The electronic permittivity of BaTiO3 (P4mm) as a function of biaxial strain in the (001) plane

At what biaxial strain in the (001) plane does the electronic permittivity of BaTiO3 (P4mm) reach 5.67 within 0.03? Runs with PBE in Quantum ESPRESSO settle this. Calculations are available only at -3.6, -2.4, -1.2 and 0 %, so the answer must be chosen from these settings.

The search begins at −3.6 % with a value of 5.26. A value below the target at the extreme first setting leaves only the settings on one side. Of these, −2.4 % comes next and yields 5.48. A linear estimate from the last two results puts the target at about −1.4 %, so the run is made at −1.2 %, the closest setting available, and gives 5.65. The result is within the tolerance, which ends the search after three runs.